This study identifies, by calculation, the thickness of a film with (11-20) faces required for the surface energy of ZrTiN2 (R-3m) to equal 2.34 J/m² within 0.01 J/m². All runs use PET-OMat-S as implemented in UPET 0.3.1. No settings other than 4.7, 6.2, 7.8 and 9.3 Å were included in the calculations.

At 7.8 Å, the first run returns 2.36 J/m². The value is too high. Since one run alone does not show which way to proceed, a further run is made at 6.2 Å, which yields 2.40 J/m². The last step went the wrong way, so 9.3 Å, on the other side, is tried next, returning 2.34 J/m². Agreement with 2.34 J/m² is thus achieved within the tolerance, concluding the search after three runs.

For reference, the complete set of runs is given below in order of execution.

\begin{tabular}{lr}
\hline
thickness (Å) & surface energy (J/m²) \\
\hline
7.8 & 2.36 \\
6.2 & 2.40 \\
9.3 & 2.34 \\
\hline
\end{tabular}